Candidates for a given minimum direct gap from crystals of space group Fm-3m that contain fluorine

Among 13 crystals of space group Fm-3m that contain fluorine, which one has a minimum direct gap of 3.7 eV? The tolerance is 0.2 eV. Candidates are calculated one after another with HSE06@PBE in GPAW. All calculations start from structures that PBE had already relaxed.

The table below lists the mean atomic mass of each candidate, which is already known.

```
candidate,mean atomic mass (u)
Cs2CdHgF6,69.28
Cs2NaYF6,49.17
SbF3,44.69
YF3,36.48
AsF3,32.98
CsTlF3,78.86
Tl2SiF6,61.20
K2NaYF6,30.41
Cs2RbInF6,58.01
RbKZn2F6,36.93
Cs2NaBiF6,61.18
MgZrF6,28.69
Cs2RbYF6,55.42
```

Among crystals of space group Fm-3m that contain fluorine, a higher mean atomic mass mostly goes with a smaller minimum direct gap. The search uses this rule to choose the next candidate.

First, Tl2SiF6 is calculated. The result is 6.2 eV. The value is above the target. The next candidate needs a higher mean atomic mass. CsTlF3 has 78.86 u and gives 3.8 eV. The tolerance is met by this crystal. The search took two runs in total.